**Volume per atom of TaW (Cmmm) as a function of strain along [010] under uniaxial stress**

For TaW (Cmmm), the strain along [010] under uniaxial stress is varied until the volume per atom is within 0.01 Å³ of 16.33 Å³. The runs use PBEsol in VASP 6.6.1. Only the following settings can be computed: -4.5, -3, -1.5 and 0 %.

The search begins at -1.5 %, which gives 16.46 Å³. The next run uses -3 % and gives 16.39 Å³. It was chosen because the value so far is too high and stretching a crystal usually gives it more volume.

Fitting a straight line to the last two results puts the target near -4.3 %. The run is made at -4.5 %, the nearest available setting, giving 16.33 Å³. With this result the target of 16.33 Å³ is met within the tolerance, after three runs in total.